### Screening crystals that contain zinc for a given Young's modulus

The goal is a crystal with a Young's modulus of 73.6 GPa. A deviation of up to 2.0 GPa is accepted. There are 12 crystals that contain zinc to choose from. We calculate them one by one with PBEsol in VASP. For each candidate, the volume per atom is known from earlier work. The table collects these results.

```
candidate	structure	volume per atom (Å³)
Na2Zn	I4/mcm	25.84
ZnNi2Pb	Heusler	14.16
Zn6P3I2Br	P31m	24.63
ZnGeO3	R-3c	11.00
Mg2ZnPd	P4/mmm	16.31
Y3Zn2Tl	P-3m1	23.40
ZnCd5Se3S3	P3m1	25.49
Mg2ZnCdSe4	Pm	25.67
ZnCd3TeSe3	P3m1	28.17
ZnSe	P6_3mc	22.41
ZnHg2Te3	P3m1	32.34
ZnTe	P6_422	25.15
```

Earlier results for crystals that contain zinc show that those with a larger volume per atom mostly have a lower Young's modulus. This guides the choice of candidate.

The first candidate is ZnCd3TeSe3. Its Young's modulus comes out at 45.0 GPa.

The value falls short of the target. A smaller volume per atom is called for. ZnSe has 22.41 Å³ and gives 75.2 GPa.

This is the crystal that was sought.